The task is to find, among 15 films that contain lead, one whose ionisation energy is 5.30 eV, within 0.08 eV. Candidates are calculated one after another with PBEsol in VASP.

From earlier calculations, the band gap of each candidate is already known:

```
candidate        crystal structure    film  band gap (eV)
ZnPbPN(11-20)                 P3m1   3.8 Å          0.530
SnPbOF2(100)                  Pmmn   8.0 Å          2.607
HgPbTeS(11-20)                 R3m   7.2 Å          1.124
SnPb4Te5(11-20)               R-3m   4.5 Å          0.937
SnPb2TeSe2(100)               Imm2   4.4 Å          0.969
MoPbO4(001)                 I4_1/a   6.0 Å          2.990
GePbSeS(010)                Pmn2_1  11.5 Å          0.615
BaPbO3(100)                 I4/mcm  12.0 Å          0.207
Li2GePbS4(100)               I-42m  16.2 Å          1.906
CsPbI3(010)                   Pnma   4.8 Å          3.120
Ca2PbO4(010)                  Pbam   9.7 Å          1.705
Cd2PbS3(100)                  Imm2   4.2 Å          2.469
CdPb3Te4(100)                 C2/m  14.6 Å          0.803
Pb6SeS5(10-10)               P-3m1   7.3 Å          0.903
Pb2SeS(100)                 P4/nmm   4.2 Å          1.602
```

Among films that contain lead, a larger band gap has mostly gone with a higher ionisation energy in earlier results, and this guides which candidate we try. The calculation for SnPb2TeSe2(100), our first candidate, gives an ionisation energy of 4.56 eV. Because the result is too low, Pb2SeS(100) is calculated next. Its band gap of 1.602 eV is larger, and it yields 4.84 eV. A straight line through the last two results puts the target at a band gap of about 2.642 eV. Of the remaining candidates, SnPbOF2(100) comes closest, with 2.607 eV, and gives 5.90 eV. From the last two results, a linear estimate places the target at a band gap of about 2.038 eV. Among the candidates left, Li2GePbS4(100) with 1.906 eV is nearest. It gives 6.19 eV. This step, to Li2GePbS4(100), went against the expected trend and away from the target. So the band gap is only part of the picture, and the search continues. As the result was above the target, the next candidate needed a smaller band gap. Ca2PbO4(010), with 1.705 eV, gave 5.25 eV. This is the crystal we were looking for, so the search ends here.